**A search by formation energy among crystals of space group Cmcm that contain carbon**

Search among 14 crystals of space group Cmcm that contain carbon for a formation energy of 0.398 eV/atom, within 0.030 eV/atom. Each formation energy is calculated separately, with PBE in VASP. We start from known values. Earlier calculations give the following volume per atom for the candidates:

```
candidate,volume per atom (Å³)
YNi2AsC,14.0
Tb3VB5C2,11.4
Cr3GeC,11.4
DyY2MnC7,12.0
CaC2,13.1
MnCr3Co2C4,8.8
Nd2Al3Fe4C3,13.8
Tm3Co2Ni2C7,9.9
ErFe2SiC,12.9
Mn3FeC3,8.4
Mn2CrPC,10.6
V3PC,11.4
NiMo3C3,10.4
NdCr2SiC,14.8
```

In crystals of space group Cmcm that contain carbon, the formation energy is mostly lower where the volume per atom is larger. Earlier results show this, and we use it to choose.

For Tb3VB5C2, the first candidate, the calculation gives -0.369 eV/atom. The value falls short. The choice moves to a smaller volume per atom: MnCr3Co2C4, at 8.8 Å³. It gives 0.305 eV/atom. A straight line through the last two results puts the target at a volume per atom of about 8.4 Å³. Of the candidates left, Mn3FeC3 comes nearest, at 8.4 Å³. It gives 0.390 eV/atom. This is the crystal that was sought.